# The band gap of single layers that contain bromine: a screening for a specified value

The question is which of 10 single layers that contain bromine has a band gap of 1.370 eV, within 0.100 eV. The band gap is calculated for one candidate at a time with LDA in VASP 6.6.1. The mean nearest-neighbour distance of each candidate is known from earlier calculations and is listed below.

```
candidate   mean nearest-neighbour distance (Å)
Nb3Br8                                    2.586
CrCoS2Br2                                 2.299
Cd2Br3Cl                                  2.688
TiPbBr6                                   2.542
GaSBr                                     2.426
Cd2I2BrCl                                 2.755
Sb2IBrO2                                  2.548
Cd4IBr5Cl2                                2.706
PbBr2                                     2.994
Mg4IBr7                                   2.656
```

The choice of the next candidate is guided by earlier results for single layers that contain bromine, in which a larger mean nearest-neighbour distance is mostly accompanied by a larger band gap.

1. The first crystal taken up is CrCoS2Br2, and its band gap is found to be 0.000 eV.
2. Because the result lies below the target, the choice falls on a crystal with a larger mean nearest-neighbour distance, namely GaSBr (2.426 Å). The calculated value is 1.324 eV.

The crystal thus meets the target of 1.370 eV, and the search concludes.